The band gap of YAgO2 (P6_3/mmc) is to be brought to 4.40 eV, within 0.01 eV, by adjusting the biaxial strain in the (0001) plane. Each run is a GLLB-SC calculation in GPAW 26.7.0. The calculations start from structures relaxed beforehand with PBE. Results can be obtained at 0, +1.2, +2.4 and +3.6 % and at no other setting.

The first calculation, at 0 %, yields 4.27 eV.
The search began at the end of the range. That first value was too low. So the remaining settings all lie on one side. Next comes +1.2 %, which gives 4.32 eV.
Linear estimation from the last two runs suggests +3.1 %. Taking the nearest available setting, +3.6 %, one obtains 4.40 eV.
This falls within the tolerance of the target, so the search ends.